## Tuning the volume per atom of YSc3Al2N6 (C2) by biaxial strain in the (001) plane

This section finds, by PBE calculations in the unnamed plane-wave code, the biaxial strain in the (001) plane at which the volume per atom of YSc3Al2N6 (C2) comes within 0.04 Å³ of 11.54 Å³. Calculations are available only at -2, -1, 0, +1 and +2 %.

At 0 %, the calculation yields 11.16 Å³. The result is too low. The next setting, +1 %, was taken on the side indicated by the fact that stretching a crystal usually gives it more volume. It gave 11.34 Å³. By a linear estimate from the two latest runs, the target lies at about +2.1 %. The run is made at +2 %, the nearest possible setting, and gives 11.52 Å³. This meets the target within the tolerance. No further runs were made.